Searching crystals that contain scandium for a target minimum direct gap

The question is which of 14 crystals that contain scandium has a minimum direct gap of 3.440 eV, within 0.200 eV. We calculate the minimum direct gap for one candidate at a time, with r2SCAN in the unnamed code. The table below lists the mean nearest-neighbour distance of each candidate, known from earlier calculations.

```
candidate     structure  mean nearest-neighbour distance (Å)
ScInO3              R3c                               2.0770
ScGaN2             Pmmn                               2.1308
ScGa5N6              R3                               1.9571
YSc3InN5           I4mm                               2.2411
ScAl3Ga2N6         C2/m                               2.0337
MgSc2GeO6        P2_1/c                               1.9366
Sc2O3              C2/m                               2.0315
KScZr2O6           Amm2                               2.0904
YSc2N3           P2_1/m                               2.2602
ScAl3N4           P-43m                               1.9330
LuYSc8Ga2N12       C2/m                               2.2217
ScAl2Cu3O6         C2/m                               1.8789
Sr2ScNbO6        P4/mmm                               2.1328
ScCN               C2/m                               1.6289
```

For crystals that contain scandium, earlier results indicate that the minimum direct gap is mostly smaller when the mean nearest-neighbour distance is larger. The next candidate is chosen with this in mind.

For LuYSc8Ga2N12, the first candidate, the minimum direct gap is 0.705 eV. The result is below the target. We therefore choose a candidate with a smaller mean nearest-neighbour distance, namely ScAl3N4 (1.9330 Å), and obtain 4.205 eV. A straight line through the two latest points gives a mean nearest-neighbour distance of about 1.9961 Å. The nearest candidate left is Sc2O3 (2.0315 Å), which gives 4.505 eV. Against expectation, the value for Sc2O3 moved away from the target. We keep in mind that the mean nearest-neighbour distance is only a rough guide and carry on. We are above the target and go to a larger mean nearest-neighbour distance: the calculation for Sr2ScNbO6, with a mean nearest-neighbour distance of 2.1328 Å, yields 1.304 eV. From a linear estimate through the two most recent results, the target should lie at a mean nearest-neighbour distance of about 2.0652 Å. The next candidate is ScInO3, with 2.0770 Å, and it gives 3.509 eV. This is within tolerance: ScInO3, with 3.509 eV (target 3.440 eV, five runs in total).